# The Young's modulus across crystals of two elements: finding a match

Our goal is a crystal with a Young's modulus of 144.3 GPa, within 9.0 GPa, among 11 crystals of two elements. With r2SCAN in the unnamed plane-wave code, we calculate one candidate at a time until we find one. Earlier calculations already give the volume per atom for each candidate, as listed in the following table.

```
candidate            volume per atom (Å³)
InAs (Immm)                        22.969
SnC (wurtzite)                     16.050
NbIr (P4/mmm)                      15.848
Si7Sn (P-43m)                      21.741
ErAl2 (cubic Laves)                19.647
VCu2 (Immm)                        11.961
Co7Ni2 (P-31m)                     10.674
GeTe (R3m)                         27.985
RhRu3 (Cu3Au type)                 13.567
HfBe5 (P6/mmm)                     10.122
LaBi (rock salt)                   36.938
```

Among crystals of two elements, earlier results show that the Young's modulus is mostly lower when the volume per atom is larger, which gives us a sensible order in which to test the candidates. We begin the search with SnC, obtaining a Young's modulus of 231.2 GPa. Because the value is above the target, we look for a larger volume per atom and take Si7Sn (21.741 Å³). Its result is 145.4 GPa. This matches the target of 144.3 GPa, so the search stops after two runs.